The question is which of 10 crystals that contain arsenic comes within 3.00 GPa of an elastic constant C44 of 23.27 GPa. Calculations with GFN1-xTB in tblite check one candidate at a time. Earlier calculations supply the mean nearest-neighbour distances listed here for all candidates.

| candidate | structure | mean nearest-neighbour distance (Å) |
|---|---|---|
| Al2InAsP4 | P3m1 | 2.4160 |
| Ga5SbAs4 | I-4m2 | 2.5192 |
| B4As2PN | R3m | 1.8574 |
| In8AsP7 | R3 | 2.5569 |
| B5SbAs2P2 | R3m | 2.0177 |
| Al4AsP3 | R3m | 2.3904 |
| Ga4SbAs2P | P3m1 | 2.4918 |
| Al4As3P | I-42m | 2.3863 |
| Ga7As5P2 | R3m | 2.4704 |
| Al2GaAs3 | I-4m2 | 2.4313 |

Earlier results for crystals that contain arsenic show a trend: as the mean nearest-neighbour distance grows, the elastic constant C44 mostly falls. This trend steers the choice of the next candidate.

1. For Al4As3P, the first candidate, the calculation gives 41.78 GPa.
2. That is too high, so the next candidate has a larger mean nearest-neighbour distance: Ga5SbAs4, at 2.5192 Å. It gives 33.49 GPa.
3. The value is too high. Next comes In8AsP7, with a larger mean nearest-neighbour distance of 2.5569 Å, and it gives 25.27 GPa.

That is within the tolerance, so this crystal is the one sought. The search stops here.